Target: a density of 5.49 g/cm³ within 0.01 g/cm³ for BaSrTi2O6 (Fm-3m). Variable: strain along [111] under uniaxial stress. Calculations: CHGNet 0.3.0, the chgnet package. Given: calculations can be carried out at -3, -1.5, 0, +1.5 and +3 % and at no intermediate or further setting.

First result, at 0 %, is 5.45 g/cm³. It is known that stretching a crystal usually lowers its density. With the value too low, the search moves to −3 %, which gives 5.52 g/cm³. The last two runs, joined by a straight line, put the target near −1.7 %. Run at −1.5 %, the closest available: 5.48 g/cm³. The result lies within the tolerance around the target 5.49 g/cm³. The search stops after three runs.